## A search for a given elastic constant C12 among crystals of space group R-3m

Using CP2K with LDA, candidates from 11 crystals of space group R-3m are calculated one by one until the elastic constant C12 matches 45.16 GPa within 5.00 GPa.

From earlier calculations, the mean nearest-neighbour distance is already known for each candidate:

| candidate | mean nearest-neighbour distance (Å) |
|---|---|
| La2GeI2 | 3.12 |
| As2Te2S | 2.73 |
| ZnGeTe2 | 2.85 |
| CsLaTe2 | 3.34 |
| Ge2SeS | 2.68 |
| La2GeBr2 | 3.03 |
| ZnSiN2 | 1.97 |
| C | 1.41 |
| ZnGeN2 | 2.06 |
| CdPbSe2 | 2.86 |
| TiSn3S8 | 2.48 |

Earlier results for crystals of space group R-3m show that those with a larger mean nearest-neighbour distance mostly have a lower elastic constant C12, and this guides the choice.

First, ZnSiN2 is calculated, giving 137.39 GPa. Since the result is too high, we pick a crystal with a larger mean nearest-neighbour distance, namely ZnGeTe2 (2.85 Å), and get 42.46 GPa. This crystal matches the target of 45.16 GPa within the tolerance, so it is the one we were looking for.